We require a crystal, from 13 films that contain indium, whose surface energy is 1.289 J/m² (tolerance 0.040 J/m²). Each candidate is calculated in turn with UPET at the PET-MAD-S 1.6 level.

The table below lists the mean nearest-neighbour distance of every candidate, as obtained in earlier calculations.

| candidate | crystal structure | film | mean nearest-neighbour distance (Å) |
|---|---|---|---|
| AlIn3N4(11-20) | P3m1 | 8.6 Å | 2.01 |
| AlGaInP3(010) | Imm2 | 6.0 Å | 2.39 |
| Ca2In(010) | Pnma | 8.0 Å | 3.23 |
| GaInN2(11-20) | R3m | 8.4 Å | 1.95 |
| KInTe2(101) | I4/mcm | 11.3 Å | 2.96 |
| InTlTe2(101) | I4/mcm | 10.9 Å | 2.92 |
| In2AsN(11-20) | P3m1 | 7.7 Å | 2.23 |
| InSb(100) | I-4m2 | 14.5 Å | 3.00 |
| Al2GaIn2As5(11-20) | R3m | 4.1 Å | 2.46 |
| YSc2InN4(100) | I4/mmm | 4.6 Å | 2.18 |
| InN(10-10) | wurtzite | 6.2 Å | 2.06 |
| InPb4Te5(100) | I4/mmm | 6.8 Å | 3.03 |
| Al2InAs3(100) | I-4m2 | 6.1 Å | 2.48 |

The selection draws on earlier results for films that contain indium, in which a larger mean nearest-neighbour distance has mostly been accompanied by a lower surface energy.

1. Ca2In(010) was calculated first and gives 0.743 J/m².
2. Next comes Al2InAs3(100), chosen for its smaller mean nearest-neighbour distance of 2.48 Å because the last result was too low, and it yields 0.784 J/m².
3. This is below the target, so a crystal with a smaller mean nearest-neighbour distance was chosen next: AlIn3N4(11-20), whose mean nearest-neighbour distance is 2.01 Å. It gives 1.405 J/m².
4. The last two results, joined by a straight line, point to a mean nearest-neighbour distance of about 2.10 Å. InN(10-10), with 2.06 Å, is the closest remaining candidate and gives 1.307 J/m².

This crystal fits the target, and the search stops here.